The aim is to find, among 10 crystals of space group Cm, one with a minimum direct gap of 0.64 eV, within a tolerance of 0.05 eV. The calculations use PBE in VASP and are done one candidate at a time.

Earlier calculations provide the mean nearest-neighbour distance for all candidates. They are collected here.

```
candidate    mean nearest-neighbour distance (Å)
Mg2ZnCdTe4                                2.7559
Ge2Bi2Te3S2                               2.6566
Zn5Cd5Se8S2                               2.5079
GeSn5O6                                   2.1904
ZnCd3Te2Se2                               2.6455
Mg2Zn3Te4S                                2.5806
Hg2Pb2Te3Se                               2.8473
LuIn3O6                                   2.1164
ZrSiN2O                                   1.7867
Cd5Te3Se2                                 2.7422
```

Earlier results for crystals of space group Cm show that those with a larger mean nearest-neighbour distance mostly have a smaller minimum direct gap. This guides the choice of the next candidate. We start with GeSn5O6. Its minimum direct gap is 1.22 eV. The result lies above the target, so the search moves to a larger mean nearest-neighbour distance. Zn5Cd5Se8S2, at 2.5079 Å, gives 0.64 eV. This crystal meets the target of 0.64 eV, and the search stops after two runs.